A worked search: ionisation energy across films with (11-20) faces

Our question: which of 10 films with (11-20) faces has an ionisation energy of 5.4 eV, within 0.1 eV? We calculate the ionisation energy for one candidate at a time, with HSE06@PBE in GPAW. A note on structures. These were relaxed with PBEsol before the calculations here.

From earlier calculations, we have the following values of band gap.

```
candidate,crystal structure,film,band gap (eV)
YAlO3(11-20),P3m1,8.3 Å,4.3
CaPbS2(11-20),R-3m,6.1 Å,1.0
GaIn2P3(11-20),P3m1,8.1 Å,2.0
Ga2InP3(11-20),P3m1,3.9 Å,2.5
SrBiSbO6(11-20),P312,5.4 Å,3.0
Al2SbP(11-20),P3m1,6.1 Å,1.1
GaAlN2(11-20),P3m1,9.4 Å,3.6
AlGa2As2P(11-20),P3m1,7.9 Å,1.7
Sn2TeSe(11-20),R-3m,8.7 Å,0.9
Cs2HF(11-20),R-3m,8.6 Å,3.1
```

Among films with (11-20) faces, a larger band gap mostly goes with a higher ionisation energy. This guides our choice. First up: YAlO3(11-20). We get an ionisation energy of 5.9 eV. Above the target, so the next candidate should have a smaller band gap. GaAlN2(11-20), at 3.6 eV, gives 6.7 eV. The result for GaAlN2(11-20) moved away from the target. This goes against the rule of thumb. So the band gap is not all that counts. We carry on. Since the value exceeds the target, the next candidate should have a smaller band gap. This is Ga2InP3(11-20), at 2.5 eV, which yields 6.0 eV. Fit a straight line to the last two points. The target falls at a band gap of roughly 1.6 eV. We pick AlGa2As2P(11-20) (1.7 eV), the nearest one left. We get 5.6 eV. From a straight line through the last two results, we expect the target near a band gap of 1.3 eV. Among those left, Al2SbP(11-20) is nearest, with 1.1 eV. There we get 5.4 eV. This crystal is the one we were looking for.